Finding the strain along [0001] under uniaxial stress at which B2SbAs (R3m) reaches a target minimum direct gap

For B2SbAs (R3m), we searched for the strain along [0001] under uniaxial stress yielding a minimum direct gap of 1.53 eV within 0.01 eV, with each run calculated at the PBEsol level in GPAW 26.7.0. Runs can be carried out only at -0.75, 0, +0.75 and +1.5 %, with no intermediate settings.

We began at +0.75 %, which yields 1.50 eV.

Being too low, this value called for a second run to establish the direction, and at 0 % we find 1.47 eV.

A straight line through the last two runs reaches the target at about +1.50 %. The nearest available setting is +1.5 %, which gives 1.53 eV.

With this result inside the tolerance, the search stops, having taken three runs in total.